Calculations with PBEsol in GPAW are used, one candidate at a time, to find which of 10 crystals that contain selenium has a density of states near the Fermi level of 0.5 states/eV per atom to within 0.1 states/eV per atom.

For each candidate, the mean nearest-neighbour distance is already known from earlier calculations and is given in the following table.

```
candidate   structure  mean nearest-neighbour distance (Å)
Cu2PSe           R-3m                                 2.42
Cd4TeSeS2        Pmmm                                 2.76
KNaNb2Se6        Pmm2                                 2.58
MgTiSe3            Cm                                 2.51
BeCdTeSe          R3m                                 2.63
Pt2Se3S            Cm                                 2.46
GaAuSe2          P3m1                                 2.48
MgCu2SeS2       I-4m2                                 2.29
NiCu2SnSe4        I-4                                 2.36
HfSe          WC type                                 2.70
```

As earlier results for crystals that contain selenium show, those with a larger mean nearest-neighbour distance tend to have a lower density of states near the Fermi level, which serves as a guide in choosing candidates.

1. A first calculation for MgTiSe3 yields 0.2 states/eV per atom.
2. With the value too low, MgCu2SeS2 follows, having a smaller mean nearest-neighbour distance of 2.29 Å. It gives 0.6 states/eV per atom.

Here the tolerance is met, and this crystal is the one that was looked for.